Problem: find the biaxial strain in the (0001) plane at which the band gap of Si3Ge2 (R3m) reaches 0.155 eV within 0.010 eV. The band gap is calculated with PBE in Quantum ESPRESSO. Runs can be performed at -2.4, -1.2, 0 and +1.2 %, and at no other setting.

Run 1: at 0 %, result 0.389 eV.

Too high. With one point the direction is undetermined, so the next run is at -1.2 %: 0.295 eV.

A straight line through the two most recent runs puts the target at roughly -3.0 %. The next run uses -2.4 %, the closest possible setting, and yields 0.160 eV.

The deviation from 0.155 eV is within the tolerance. The search is complete after three runs.